### Matching a target maximum zone-centre phonon frequency without LO shift within a set of crystals of space group P4/nmm

We search 11 crystals of space group P4/nmm for a crystal with a maximum zone-centre phonon frequency without LO shift of 418.8 cm⁻¹, accepting deviations up to 10.0 cm⁻¹. Each candidate is calculated separately with PET-OMat-S in UPET. Earlier calculations provide the mean nearest-neighbour distance for every candidate, and these values are collected in the table below.

```json
[
  {"candidate": "KNaInHg", "mean nearest-neighbour distance (Å)": 3.482},
  {"candidate": "NaCdSb", "mean nearest-neighbour distance (Å)": 3.075},
  {"candidate": "NaHgSb", "mean nearest-neighbour distance (Å)": 3.093},
  {"candidate": "TiBeCdPb2", "mean nearest-neighbour distance (Å)": 2.709},
  {"candidate": "LaVBN", "mean nearest-neighbour distance (Å)": 1.977},
  {"candidate": "PtSi", "mean nearest-neighbour distance (Å)": 2.429},
  {"candidate": "HfBrCl", "mean nearest-neighbour distance (Å)": 2.793},
  {"candidate": "CaFeSbF", "mean nearest-neighbour distance (Å)": 2.473},
  {"candidate": "NaZnSb", "mean nearest-neighbour distance (Å)": 2.945},
  {"candidate": "CuBiSeO", "mean nearest-neighbour distance (Å)": 2.434},
  {"candidate": "CoAg", "mean nearest-neighbour distance (Å)": 2.565}
]
```

Among crystals of space group P4/nmm, a larger mean nearest-neighbour distance has in earlier results mostly gone together with a lower maximum zone-centre phonon frequency without LO shift. The search uses this to decide which candidate to try. We begin with CoAg, and the calculation gives 243.2 cm⁻¹. This is too low, so the next candidate should have a smaller mean nearest-neighbour distance. We choose CuBiSeO, whose mean nearest-neighbour distance is 2.434 Å, and obtain 410.0 cm⁻¹. Since the value falls inside the tolerance, the search ends here with this crystal as the one sought.